### LiBC (P6_3/mmc): adjusting thickness of a film with (11-20) faces to obtain a required band gap

At which thickness of a film with (11-20) faces does the band gap of LiBC (P6_3/mmc) reach 1.46 eV, within 0.04 eV? This is determined here through r2SCAN calculations in GPAW. Results can be obtained at 4.1, 5.5, 6.9 and 8.2 Å. Intermediate or additional settings are not available.

At 6.9 Å, the initial calculation yields 1.35 eV. A second run is needed to find the direction, the first value being too low. It is made at 4.1 Å and gives 0.48 eV. The change moved away from the target. The next run is therefore made on the opposite side, at 8.2 Å, and yields 1.44 eV. This meets the target within the tolerance. The search concludes after three runs.